What we want is the share of Os replaced by Co at which Os (hcp) has a mean nearest-neighbour distance of 2.4634 Å, give or take 0.0080 Å. To find it, we run PET-OMat-S calculations in UPET 0.3.1. Before guessing, remember that the setting can only be 0, 16.7, 66.7, 83.3 and 100 %, because those are the runs we are able to do.

First we try 66.7 %, which gives 2.5104 Å.

That's too high, and from one run we can't tell which way to move, so the next run is at 16.7 %. It gives 2.6629 Å.

Put a straight line through the last two results and it crosses the target around 82 %. The closest setting on offer is 83.3 %, which gives 2.4878 Å.

From a linear estimate based on the last two runs, the target should be near 93 %, so the next run is at 100 %, the nearest available, giving 2.4684 Å.

Close enough to 2.4634 Å, and the search ends after four runs.

Here are all the runs from above, listed in the order they were done.

```
share replaced (%)	mean nearest-neighbour distance (Å)
66.7	2.5104
16.7	2.6629
83.3	2.4878
100	2.4684
```